Tuning the density of SiSbAsO7 (P6_3) through the biaxial strain in the (11-20) plane

To find the biaxial strain in the (11-20) plane for which the density of SiSbAsO7 (P6_3) equals 3.818 g/cm³ within 0.009 g/cm³, we run a series of PBE calculations in VASP 6.6.1. The calculations are limited to a fixed set of settings, namely 0, +0.8, +1.6 and +2.4 %.

The first run, at 0 %, gives 3.888 g/cm³. So far the value is too high. Since stretching a crystal usually lowers its density, the next run moves to the side that this points to, with +1.6 %, and gives 3.799 g/cm³. The runs at 0 % and +1.6 % fall on either side of the target. A run at +0.8 %, between the two, gives 3.844 g/cm³. The target of 3.818 g/cm³ falls in the gap between two neighbouring settings, +0.8 % and +1.6 %. Since neither result is within the tolerance, there is no setting to report. The best available is +1.6 %, which gives 3.799 g/cm³, and a linear estimate between the two places the target at about +1.26 %.